We look for a crystal among 9 crystals of space group I4/mmm whose minimum optical phonon frequency is 97.36 cm⁻¹, to within 2.00 cm⁻¹. Candidates are calculated one by one with EAM in LAMMPS. Earlier calculations provide the mean nearest-neighbour distance for all candidates. They are collected here.

| candidate | mean nearest-neighbour distance (Å) |
|---|---|
| CoAg2 | 2.705 |
| TaW6 | 2.750 |
| Fe2CoNi | 2.514 |
| Fe2CoPt | 2.562 |
| Fe3Pd2 | 2.507 |
| Ni2PdPt | 2.598 |
| Fe2CoPd | 2.604 |
| CoCu8 | 2.540 |
| TaPd3 | 2.721 |

Among crystals of space group I4/mmm, a larger mean nearest-neighbour distance has mostly gone with a lower minimum optical phonon frequency in earlier results. We use this to pick the next candidate.

The first candidate is CoAg2, whose minimum optical phonon frequency comes out at 104.33 cm⁻¹. The value is too high, which points to a larger mean nearest-neighbour distance. The next choice, TaPd3 at 2.721 Å, yields 98.15 cm⁻¹. So this is the crystal that was looked for, and no further candidates need to be checked.